# Search over share of Ga replaced by Al for a set Poisson's ratio of Ga3InSbAs3 (Cm)

Target: a Poisson's ratio of 0.2948 for Ga3InSbAs3 (Cm), within 0.0009. To get there, the share of Ga replaced by Al is changed and each run is calculated in MACE with MACE-MPA-0. We can set up runs at 0, 33.3, 66.7 and 100 % and at no other setting.

The first setting tried is 100 %, which gives 0.3076. Too high on the first run, which already used an extreme setting. The remaining choices all lie on one side. Trying 66.7 %: 0.3013. On a linear estimate the target lies at about 32 %. The closest setting that can be run is 33.3 %: 0.2950. This meets the target of 0.2948. Search ends.